**Ge3Bi2O9 (P6_3/m): setting the effective hole mass by varying the biaxial strain in the (11-20) plane**

The question is at which biaxial strain in the (11-20) plane the effective hole mass of Ge3Bi2O9 (P6_3/m) reaches 1.380 mₑ, within 0.020 mₑ. This is answered by calculations with rev-vdW-DF2 in VASP. Apart from -3.6, -2.4, -1.2 and 0 %, no settings are accessible to the runs.

The initial run was done at 0 % and yields 1.540 mₑ.

-1.2 % was taken next, giving 1.424 mₑ. This follows because the first run, made at an extreme setting, was too high, so only settings on one side were left.

The last step went the right way but not far enough, so -2.4 % is tried next. It gives 1.328 mₑ.

Neither -2.4 % nor -1.2 % gives a result within tolerance, although the target of 1.380 mₑ lies between them and no setting exists in between. The nearer of the two is -1.2 %, at 1.424 mₑ. Interpolating linearly, the target would be reached at about -1.8 %.